# Finding a crystal with a wanted longitudinal speed of sound among crystals that contain lanthanum

The question was which of 13 crystals that contain lanthanum has a longitudinal speed of sound of 4.588 km/s, within 0.100 km/s. The longitudinal speed of sound had to be calculated with LDA in the unnamed plane-wave code for one candidate at a time. Earlier calculations provide the mean nearest-neighbour distance for all of the candidates, which I list here.

| candidate | mean nearest-neighbour distance (Å) |
|---|---|
| BaLaFe2O6 (Fm-3m) | 2.06 |
| LaScTaNbO8 (C2) | 1.95 |
| BaLaTi2O6 (Fm-3m) | 2.11 |
| LaScNb2O8 (C2) | 1.95 |
| LaCo2Ge (R-3m) | 2.45 |
| LaNbSi2O8 (I-4m2) | 1.73 |
| BaLaZr2O6 (Fm-3m) | 2.23 |
| LaNbSiGeO8 (I-4m2) | 1.77 |
| LaScTa2O8 (C2) | 1.96 |
| LaScO3 (C2/m) | 2.09 |
| LaH2 (fluorite) | 2.41 |
| LaNbGe2O8 (I-4m2) | 1.83 |
| LaFeO3 (cubic perovskite) | 2.04 |

In earlier results for crystals that contain lanthanum, the mean nearest-neighbour distances and longitudinal speeds of sound mostly move in opposite directions, a larger mean nearest-neighbour distance going with a lower longitudinal speed of sound. I used this when choosing among the candidates.

The search began with LaScNb2O8, which gave 6.474 km/s. That is too high, so I took a crystal with a larger mean nearest-neighbour distance next: LaCo2Ge, with a mean nearest-neighbour distance of 2.45 Å. It gave 4.568 km/s. The search can stop here, as this crystal matches the target value, 4.588 km/s.